At which biaxial strain in the (001) plane does the maximum zone-centre phonon frequency without LO shift of HfO2 (P4_2/nmc) reach 727 cm⁻¹, within 4 cm⁻¹? PBEsol calculations in VASP answer this. The entries for this crystal cover -3, -2, -1 and 0 % and no other settings.

A first calculation at −1 % yields 696 cm⁻¹. Since the result falls short of the target and a single run cannot show the direction, −3 % is tried next. The result is 738 cm⁻¹.

With the target between the values at −3 % and −1 %, −2 % is tried next and gives 717 cm⁻¹. Between the neighbouring settings −3 % and −2 %, the result crosses the target of 727 cm⁻¹, but both values miss the tolerance. Closest is −2 %, giving 717 cm⁻¹. A straight line through the two results meets the target at roughly −2.5 %.